The task is to find, among 14 crystals of space group P-3m1, a crystal with a volume per atom of 14.90 Å³, within 0.50 Å³. Candidates are calculated one after another with r2SCAN in the unnamed plane-wave code.

The following table gives the known mean atomic mass of every candidate.

| candidate | mean atomic mass (u) |
|---|---|
| Ba2SrTi3O9 | 43.3 |
| Cu3IBr2 | 79.6 |
| HfGeO4 | 52.5 |
| HfSiO4 | 45.1 |
| AlIn2Sb3 | 103.7 |
| Ba2CaSn3O9 | 54.3 |
| Ti3Al2Mo3C4 | 44.5 |
| Gd2O3 | 72.5 |
| HfTiSbP | 94.8 |
| Zn2CdSb2 | 97.3 |
| Ba3Zr2PbO9 | 63.0 |
| GaBP2 | 35.6 |
| NbAl5 | 38.0 |
| TiNbC2 | 41.2 |

The choice is guided by earlier results for crystals of space group P-3m1, which show that those with a higher mean atomic mass mostly have a larger volume per atom. We begin with Cu3IBr2, which gives 20.61 Å³. This is too high, so a crystal with a lower mean atomic mass is chosen next: Ba2CaSn3O9, with a mean atomic mass of 54.3 u. It gives 13.72 Å³. From the last two results, a linear estimate places the target near a mean atomic mass of 58.6 u. Ba3Zr2PbO9, with 63.0 u, is the nearest candidate left and gives 15.13 Å³. The result for Ba3Zr2PbO9, 15.13 Å³, is close enough to the target, and the search is complete.